Among 14 crystals of four elements, which one has an effective electron mass of 1.26 mₑ to within 0.04 mₑ? I find out by calculating candidates one by one with PBEsol, in VASP.

I list the band gap of each candidate as found in earlier calculations.

```
candidate     structure  band gap (eV)
Zn8TeSeS6            Cm          0.857
Sr2CaTeO6          C2/m          3.381
TaCu3SeS3           R3m          1.773
CsYCdSe3           Cmcm          2.075
Mg3ZnGe2O8        P-3m1          2.802
Mg3Zn4Cd2Se9         Cm          1.259
Al3In2As3P2        Imm2          1.204
GaInCdSe4          P222          0.839
YScC3N6              Cm          2.006
ZrHfTi2O8         I-4m2          3.489
LiSbTeO             R3m          0.574
LaYAu2O4          P-3m1          2.613
ScGaAsP             R3m          0.693
Ga2In3AsP4          R3m          0.438
```

For crystals of four elements, earlier results show that a larger effective electron mass mostly comes with a larger band gap. This guides my choice among the candidates.

Zn8TeSeS6 comes first and gives 0.15 mₑ. The value falls short of the target. Next comes ZrHfTi2O8, with a larger band gap of 3.489 eV, and it gives 1.26 mₑ. This is the crystal I was looking for.